## Tuning the maximum zone-centre phonon frequency without LO shift of SrTiO3 (I4/mcm) by strain along [001] under uniaxial stress

For SrTiO3 (I4/mcm), the strain along [001] under uniaxial stress that gives a maximum zone-centre phonon frequency without LO shift of 813 cm⁻¹, within 1 cm⁻¹, is sought with PBEsol calculations in the unnamed plane-wave code. Only the settings -1, 0, +1 and +2 % are available for runs.

At 0 %, the result is 820 cm⁻¹. The value exceeds the target, and the right direction is not yet clear. At -1 %, the result is 831 cm⁻¹. A straight line through the last two runs reaches the target at about +0.6 %. The nearest available setting, +1 %, gives 813 cm⁻¹. This is within tolerance of the target, 813 cm⁻¹, and the search ends after three runs.